The question is at which biaxial strain in the (111) plane the strain normal to the plane of BaS (rock salt) reaches 1.46 %, within 0.10 %. Calculations with PBEsol in Quantum ESPRESSO answer it. The set of accessible settings is limited to -1.5, -0.75, +0.75 and +1.5 %.

The search starts at +0.75 %. The result is −0.72 %. The last result was too low. It follows from physics that a crystal that is stretched in a plane usually gets thinner across it. The search accordingly proceeds to −1.5 %. The run gives 1.43 %. The tolerance is met. The search concludes with two runs in total.